This section follows a search for the biaxial strain in the (001) plane at which the density of K2TaNbO6 (P4/mmm) equals 5.807 g/cm³ within 0.010 g/cm³, using PBE in CP2K 2026.2. Runs exist for -1, 0, +1 and +2 % and for no other settings, so the question has to be answered on this grid.

A first calculation at 0 % yields 5.715 g/cm³.

Our current result is too low. We know from physics that stretching a crystal usually lowers its density. This points to -1 % as the next setting, and the calculation gives 5.808 g/cm³.

With this value inside the tolerance, the search is complete after two runs.